Which of the 16 crystals that contain tantalum reaches a Debye temperature of 518.59 K, within 10.00 K, follows from calculations with MACE-MPA-0 in MACE, run for one candidate at a time.

The following table lists the mean atomic mass of each candidate, which is already known.

| candidate | mean atomic mass (u) |
|---|---|
| TaNbCN (P-6) | 75.0 |
| Ti2TaNbO8 (Pnc2) | 41.5 |
| TaBO4 (I4_1/amd) | 42.6 |
| Lu2TaAsO8 (Cm) | 61.2 |
| TaNb4As5 (C2/m) | 92.7 |
| TaWMo2 (Cmm2) | 139.2 |
| HfTiTa4Nb4C10 (P2/m) | 72.1 |
| TaPO (P2_1/c) | 76.0 |
| Ta3W5 (Pmmm) | 182.8 |
| TiTaSi2 (Pmc2_1) | 71.2 |
| TaMoN2 (Imm2) | 76.2 |
| Ta2NbN5 (Cmc2_1) | 65.6 |
| TiTaSiC (P4/mmm) | 67.2 |
| TaSi3C4 (P3m1) | 39.2 |
| ZrTaSi4 (P2) | 64.1 |
| Ta2Zn2O7 (Fd-3m) | 55.0 |

In earlier results for crystals that contain tantalum, the Debye temperature is mostly lower when the mean atomic mass is higher. The candidates are chosen with this in mind.

1. The first result, for TaSi3C4, is 633.26 K.
2. Since the value lies above the target, the search picks TaNbCN, whose mean atomic mass of 75.0 u is higher. It gives 399.55 K.
3. A linear estimate from the last two results places the target near a mean atomic mass of 56.8 u. The closest candidate left is Ta2Zn2O7, at 55.0 u, which yields 447.94 K.
4. That is too low, so the next candidate has a lower mean atomic mass: Ti2TaNbO8, with a mean atomic mass of 41.5 u. It gives 520.79 K.

The crystal therefore fits the target, which ends the search.